### Crystals of space group R3m that contain sulfur: looking for a chosen mean nearest-neighbour distance

Which of 12 crystals of space group R3m that contain sulfur has a mean nearest-neighbour distance of 2.389 Å, within 0.010 Å? We calculate the mean nearest-neighbour distance one candidate at a time with SevenNet-l3i5 in SevenNet. Below is the mean atomic mass for all candidates, known before the search starts.

| candidate | mean atomic mass (u) |
|---|---|
| ZnInPS | 61 |
| NbCu3SeS3 | 57 |
| MgCd3Se3S | 79 |
| ZnAlPS | 39 |
| Zn2TeS | 73 |
| CdSnSeS | 86 |
| ZnGaPS | 50 |
| Sn4SeS7 | 65 |
| CuSbS2 | 62 |
| Zn2SeS | 60 |
| Zn5Pb2SeS6 | 72 |
| ZrSnS3 | 61 |

To pick the next candidate, it helps that in earlier results for crystals of space group R3m that contain sulfur, those with a higher mean atomic mass mostly had a larger mean nearest-neighbour distance.

1. To start, we calculate ZnInPS and get 2.431 Å.
2. The result is too high, so the next mean atomic mass should be lower. NbCu3SeS3 has 57 u. It gives 2.353 Å.
3. Following a straight line through the two latest results, we aim for a mean atomic mass of about 59 u. That points to Zn2SeS (60 u), which gives 2.392 Å.

With that, the crystal we were after is found, after three runs.